## Finding the biaxial strain in the (001) plane that gives Al3SbAs2 (I-4m2) a chosen volume per atom

At what biaxial strain in the (001) plane does the volume per atom of Al3SbAs2 (I-4m2) come to 25.21 Å³, give or take 0.05 Å³? This search answers the question with r2SCAN calculations run in the unnamed plane-wave code. Runs are available at -2, -1, 0, +1 and +2 % and at no other settings.

Starting at 0 %, we get a result of 24.95 Å³. The value obtained so far is too low. Since stretching a crystal usually gives it more volume, the next run uses +1 %, which gives 25.21 Å³. This is within the tolerance, so the search is complete.